### Finding a crystal with a set density among crystals that contain germanium

This search runs through 12 crystals that contain germanium one by one. It stops at a density of 3.10 g/cm³, within 0.10 g/cm³. All calculations use rSCAN in GPAW. The table below gives the known mean atomic mass of each candidate.

| candidate | mean atomic mass (u) |
|---|---|
| GeSe (rock salt) | 75.80 |
| ScZnGe (P-62m) | 60.99 |
| LiMg2Ge (F-43m) | 32.05 |
| Si3Ge5 (P-43m) | 55.93 |
| Si2GeSnO8 (Immm) | 31.29 |
| Mg2Ge (antifluorite) | 40.41 |
| Si3Ge (P-4m2) | 39.22 |
| GeSn (zinc blende) | 95.67 |
| V2GeC (P6_3/mmc) | 46.63 |
| Mg2AgGe (F-43m) | 57.28 |
| GeTe (rock salt) | 100.11 |
| Na2GeS3 (Cmc2_1) | 35.80 |

The choice is guided by earlier results for crystals that contain germanium. There, a higher mean atomic mass usually means a higher density. The search starts with Na2GeS3. The result is 2.38 g/cm³. The result is too low. Next is V2GeC, with a higher mean atomic mass (46.63 u). It gives 6.60 g/cm³. A straight line through the last two results points to a mean atomic mass of roughly 37.65 u. Among those left, Si3Ge is nearest with 39.22 u. Its result is 3.14 g/cm³. This is the crystal that was looked for. The search took three runs.